Our goal here: a mean nearest-neighbour distance of 2.1512 Å for MgZnO2 (R-3m), within 0.0020 Å, by choosing the right biaxial strain in the (0001) plane. All runs are done with PET-OMat-S in UPET. Runs can only be done at the following settings: -2, -1, 0, +1 and +2 %.

The first run, at 0 %, gives 2.1402 Å.
The result so far is too low. Since stretching a crystal usually moves its atoms apart, the next run uses +1 %, which gives 2.1510 Å.
This value is close enough to the target, and we stop after two runs.